We want to find the biaxial strain in the (0001) plane at which the minimum direct gap of MgSiO3 (R-3) comes to 8.729 eV, to within 0.030 eV, using G0W0@PBEsol calculations in VASP. We did not relax the structures with the same method. They had been relaxed with PBE before these calculations. The calculations can be done at -3, -2, -1 and 0 % and at no other settings.

At 0 %, the starting point, the result is 8.428 eV. The first run already used the setting at the end of the range, and its value came out too low. Only settings on one side remain, so the next run used -2 %, which gave 8.882 eV. From a linear estimate through the last two points, the target lies near -1.3 %. We ran the closest available setting, -1 %, and obtained 8.711 eV. The value is within the tolerance, and we stopped the search at this point, after three runs in total.